Searching crystals of three elements for a target formation energy

Among 9 crystals of three elements, the aim is to find a crystal with a formation energy of -0.38 eV/atom, within 0.05 eV/atom. The calculations use PBEsol in VASP and treat one candidate at a time. The mean atomic mass of each candidate is already known and is listed below.

\begin{tabular}{lrr}
\hline
candidate & structure & mean atomic mass (u) \\
\hline
Cs3RbH4 & Pm-3m & 61 \\
CaSnS2 & R-3m & 56 \\
Au12Bi3Sb & Fmm2 & 195 \\
Al4P3N & Amm2 & 27 \\
Y2Sc2Si3 & P-6m2 & 50 \\
HfW5N6 & P-6m2 & 98 \\
Cr2CuS4 & P2/m & 42 \\
Li2AgF6 & P4\_2/mnm & 26 \\
Cu7Ag2Sn3 & P3m1 & 85 \\
\hline
\end{tabular}

The search is guided by earlier results for crystals of three elements, in which those with a higher mean atomic mass mostly also have a higher formation energy. Starting with Li2AgF6, the calculation gives -1.82 eV/atom. With the value too low, a candidate with a higher mean atomic mass follows. Au12Bi3Sb, whose mean atomic mass is 195 u, gives 0.01 eV/atom. The result is too high. Turning to a lower mean atomic mass, the next candidate is HfW5N6 (98 u), which gives -0.37 eV/atom. The search ends here, as this crystal is the one that was looked for.